In2TeC (R3m): finding the biaxial strain in the (0001) plane that gives the wanted volume per atom

At what biaxial strain in the (0001) plane does the volume per atom of In2TeC (R3m) reach 26.46 Å³, within 0.08 Å³? We answer this with PBE calculations in VASP. The calculations can be done at -2, -1, 0, +1 and +2 %. No other settings are available.

Our first setting is 0 %. It gives 25.69 Å³.

With the value too low, we look to what we know: stretching a crystal usually gives it more volume. This points to +1 %, which gives 26.08 Å³.

Using a straight line through the last two runs, we expect the target near +2.0 %. The closest setting is +2 %, and it gives 26.46 Å³.

That is within the tolerance, so the search stops here.